At which share of Cd replaced by Zn does the mean nearest-neighbour distance of CdTe (zinc blende) reach 2.6614 Å, within 0.0090 Å? LDA calculations in VASP 6.6.1 are used to find out. Calculations are available only at 0, 25, 50, 75 and 100 %.

Starting from 100 % gives 2.6006 Å. Since the first run, at the extreme setting, came out too low, the search can only move in one direction. 75 % comes next and gives 2.6304 Å. By a linear estimate, the target lies at about 49 %. The next run uses 50 %, the nearest available, and gives 2.6560 Å. This meets the target within the tolerance, which ends the search.